This search looks for the pressure at which the maximum zone-centre phonon frequency without LO shift of GaIn3Se3S (P3m1) comes to 291 cm⁻¹, within 1 cm⁻¹. Each run uses r2SCAN+D3(BJ) in VASP 6.6.1. Only the values 0, 1, 2 and 4 GPa can be sampled in the calculations.

The first run, at 4 GPa, gives 301 cm⁻¹.

Run one used the outermost setting, and the value came out too high. The remaining settings are all on one side. The search moved to 2 GPa. This run gave 291 cm⁻¹.

This result lies close enough to the target of 291 cm⁻¹. The search stops after two runs.